At which number of layers does GaSe (P-6m2) reach a minimum direct gap of 2.94 eV, within 0.06 eV? We answer that by running HSE06@PBE calculations in GPAW. The atomic positions and cells were relaxed with PBE+D3(BJ) first. The runs are limited to 1, 2, 3 and 4 layers, with nothing in between.

Our first run is at 4 layers, and it comes out at 1.83 eV. Here the first run already used the outermost setting and landed too low. With only one side left to try, we take 3 layers, and the result is 1.98 eV. The last step went the right way but not far enough, so we go further, to 1 layer. That gives 2.96 eV. That's within the tolerance of the target, so we can stop here.